Using PET-OMAD-S in UPET, I looked for the biaxial strain in the (0001) plane at which the strain normal to the plane of LaYAl2O6 (R32) equals 0.57 % to within 0.10 %. I could only run the calculations at -2.4, -1.2, +1.2 and +2.4 %, so the answer has to come from those settings.

I started at -2.4 % and got 1.21 %. So far the value was too high. It is well established that a crystal that is stretched in a plane usually gets thinner across it, so the next setting to try was -1.2 %, and it gave 0.50 %. This falls within the tolerance, and I stopped there.